Calculations at the MACE-MPA-0 level in MACE are used here to find at which biaxial strain in the (0001) plane the mean nearest-neighbour distance of ZnSiN2 (R3m) equals 1.796 Å, within 0.001 Å. For now, the runs are limited to the settings 0, +0.5, +1 and +1.5 %.

Starting at +1 %, the calculation gives 1.799 Å. Our value at this stage is too high, and stretching a crystal usually moves its atoms apart. The next setting is therefore 0 %, with a result of 1.792 Å. The linear estimate through the last two points is about +0.57 %. At +0.5 %, the nearest setting available, the result is 1.795 Å. Here the result falls within the tolerance around the target 1.796 Å, and the search ends.